### Searching among crystals of three elements for a wanted mean nearest-neighbour distance

Our question: among 12 crystals of three elements, which one has a mean nearest-neighbour distance of 2.386 Å, to within 0.040 Å? Each candidate is calculated separately with PBE in VASP. We already have the mean atomic mass for all the candidates, as listed here.

| candidate | mean atomic mass (u) |
|---|---|
| Fe2NiPt3 (P2/m) | 125.94 |
| LaYO3 (P-3m1) | 55.16 |
| Cr3FeSi4 (R3) | 40.52 |
| CdHgS2 (P-4m2) | 94.28 |
| InAuTe2 (P3m1) | 141.75 |
| TiSiO4 (F222) | 23.32 |
| Lu3C2I (P-3m1) | 112.64 |
| CoNiGe (P3m1) | 63.42 |
| TaAlO4 (R-3m) | 45.32 |
| AlFe2O4 (spinel) | 28.95 |
| CaMg4Sc (P-6m2) | 30.38 |
| SiSn3O8 (P2/m) | 42.68 |

For crystals of three elements, earlier results suggest that a higher mean atomic mass usually goes with a larger mean nearest-neighbour distance. This helps us decide which candidate to try.

First up is Cr3FeSi4, for which we obtain 2.306 Å.

Since the value falls short, we look for a higher mean atomic mass. TaAlO4 has 45.32 u, and its result is 2.064 Å.

For TaAlO4 the value went the wrong way, which the rule of thumb did not predict. This shows the mean atomic mass is only part of the story, and the search continues. To bring the value up toward the target, we try CoNiGe, with a higher mean atomic mass of 63.42 u. The result is 2.389 Å.

This crystal matches the target closely enough, and the search is complete.